Using PBE in SIESTA 5.4.2, we searched for the share of Ge replaced by Sn giving a density of 3.52 g/cm³ for Si11Ge3C2 (Cm), to within 0.02 g/cm³. The search was limited to the settings for which runs were possible, namely 0, 33.3, 66.7 and 100 %.

At 0 %, the first result was 3.11 g/cm³. With the first run at one end of the range and its value too low, the remaining settings all lay on one side. We ran 33.3 % next and obtained 3.26 g/cm³. A straight line through the last two runs reached the target at about 91 %. The nearest available setting was 100 %, which gave 3.53 g/cm³. The value was within the tolerance, which ended the search.